Target effective electron mass in crystals of space group Ima2: a candidate search

The question is which of 9 crystals of space group Ima2 has an effective electron mass of 0.547 mₑ, within 0.020 mₑ. The effective electron mass is calculated for one candidate at a time with PBEsol in GPAW. For each candidate, band gap is already known from earlier calculations and is listed here:

| candidate | band gap (eV) |
|---|---|
| SiO2 | 5.731 |
| Cs2SiAsP | 1.110 |
| SnSiO4 | 2.504 |
| Al2SbAs | 0.464 |
| TiSiO4 | 3.736 |
| MgZrN2 | 0.351 |
| Al3InSbAs3 | 0.612 |
| RbHClF | 5.068 |
| Na3AlSeC | 0.516 |

For crystals of space group Ima2, earlier results show that a larger band gap mostly goes with a larger effective electron mass. This was used to guide the choice.

The search begins with Al3InSbAs3. Its effective electron mass comes out as 0.086 mₑ. As the result is below the target, Cs2SiAsP was chosen next for its larger band gap (1.110 eV). This gives 0.548 mₑ. The search therefore stops here, since this is the crystal that was sought.